## Searching crystals that contain gallium for a chosen volume per atom

Using PBE in Quantum ESPRESSO 7.5, we will calculate the volume per atom of 13 crystals that contain gallium one by one until we find one at 10.64 Å³, allowing a deviation of 0.70 Å³.

Before starting, here is the mean atomic mass of each candidate, which is already known.

```
candidate           mean atomic mass (u)
Ga4P3N (P-43m)                     48.23
Sc2Ga3InN6 (P3m1)                  41.50
ZnAlGaO4 (R3m)                     32.30
GaInBi2O6 (P-6m2)                  69.85
Ga5Sb3As2 (R3m)                    86.37
Ga3InSb3P (R3m)                    90.03
Ga2InSb2As (I-4m2)                 95.45
Ga3Ni5 (Cmmm)                      62.83
AlGaBAs3 (C222_1)                  55.38
Ga2InN3 (P6_3mc)                   49.38
YGaN2 (Cm)                         46.66
Ga5Sb2As2P (R3m)                   77.30
GaAuS2 (P3m1)                      82.70
```

What do earlier results for crystals that contain gallium tell us? Mostly, a higher mean atomic mass goes together with a larger volume per atom, and we will let this guide the choice.

First on the list is Ga5Sb3As2, which gives a volume per atom of 27.51 Å³. That is too high, so next is a crystal with a lower mean atomic mass: Sc2Ga3InN6, at 41.50 u. It gives 10.90 Å³. That value is close enough to the target of 10.64 Å³, and this crystal is the one the search was after. It took two runs.